For TiMoSi4 (F222) I wanted the strain along [001] under uniaxial stress at which the mean nearest-neighbour distance reaches 2.5438 Å, within 0.0030 Å. I searched for it with PBE calculations in VASP. Runs can be done at 0, +1.5, +3 and +4.5 % and at no other setting.

I began with a run at 0 % and got 2.5166 Å.

At this point the result was too low. It is known that stretching a crystal usually moves its atoms apart, and that told me which side to search on. The next setting was +3 %, with a result of 2.5563 Å.

A straight line through the last two runs reaches the target at about +2.1 %. The nearest setting available is +1.5 %, and it gave 2.5419 Å.

Since this lies within the tolerance, no further runs were needed. The search took three runs in total.